Calculations with PBEsol in VASP 6.6.1 search 12 films that contain bromine for an electron affinity of 3.610 eV, within 0.090 eV. One candidate is calculated at a time.

Earlier calculations give the mean nearest-neighbour distance of each candidate. The table below lists them.

| candidate | crystal structure | film | mean nearest-neighbour distance (Å) |
|---|---|---|---|
| Li4BrCl3(010) | C2/m | 5.5 Å | 2.4677 |
| CsPbBr3(100) | I4/mcm | 8.1 Å | 2.9963 |
| Ca2SbBr(11-20) | P-6m2 | 5.3 Å | 2.9774 |
| SrCaPBr(110) | – | 9 Å, Ca at the surface | 2.9236 |
| CuAgBr2(11-20) | R3m | 4.1 Å | 2.3956 |
| CsSrBr3(001) | Pnma | 8.1 Å | 3.0554 |
| KSn2AsBr2(11-20) | P-6m2 | 4.2 Å | 2.8584 |
| CsK3Na2Br6(11-20) | – | 7 Å, Na at the surface | 3.0256 |
| Cs2SnBr6(111) | Fm-3m | 6.2 Å | 2.8574 |
| KBrF6(11-20) | R-3 | 3.8 Å | 1.9873 |
| Sc2BiSBrO3(101) | – | 7 Å, S at the surface | 2.1203 |
| Cs2ScCoBr6(10-10) | P-3m1 | 13.1 Å | 2.8056 |

The search was guided by earlier results for films that contain bromine. In these, the electron affinity is mostly smaller where the mean nearest-neighbour distance is larger.

1. The first calculation, for KSn2AsBr2(11-20), gives 3.261 eV.
2. This falls short of the target. Cs2ScCoBr6(10-10) is chosen next, since its mean nearest-neighbour distance of 2.8056 Å is smaller. The result is 2.400 eV.
3. Cs2ScCoBr6(10-10) does not follow the rule of thumb. Its result lies further from the target. Other factors besides the mean nearest-neighbour distance play a part. The search continues. We fell short, so next comes CuAgBr2(11-20), whose mean nearest-neighbour distance of 2.3956 Å is smaller. Its result is 3.622 eV.

This crystal is therefore the one sought.